To find where the mean nearest-neighbour distance of Al4AsP3 (R3m) equals 2.3845 Å within 0.0008 Å, we vary the strain along [1-100] under uniaxial stress and calculate each setting with PBE in VASP 6.6.1. We compute this quantity only at -3, -2, -1 and 0 %.

A first calculation at 0 % gives 2.3934 Å. Because stretching a crystal usually moves its atoms apart and the present value is too high, we choose -1 % as the next setting. It gives 2.3907 Å. The straight line through the two most recent points crosses the target at roughly -3.3 %. Running at -3 %, as close as the settings allow, gives 2.3774 Å. Drawing a straight line through the two latest results places the target at about -1.9 %. At the nearest setting, -2 %, we find 2.3849 Å. With this value inside the tolerance around the target of 2.3845 Å, the search concludes.